The question addressed was at what share of N replaced by C the lattice parameter b of TaNbN2 (Pmm2) would be 3.05 Å, with a tolerance of 0.01 Å. It was answered by a series of PBE calculations in VASP. Runs were possible only at the following settings: 0, 25, 50, 75 and 100 %.

A first calculation was carried out at 25 % and gave 2.98 Å. The value was below the target. To establish the direction of change, a second run was made at 50 %, and it gave 3.00 Å. Since the last step had not gone far enough, the next run was made beyond it, at 75 %, yielding 3.03 Å. The last two results, joined by a straight line, pointed to roughly 92 %. Since 100 % was the nearest available setting, the run was made there, giving 3.05 Å. As this was within the tolerance, the search stopped at that point.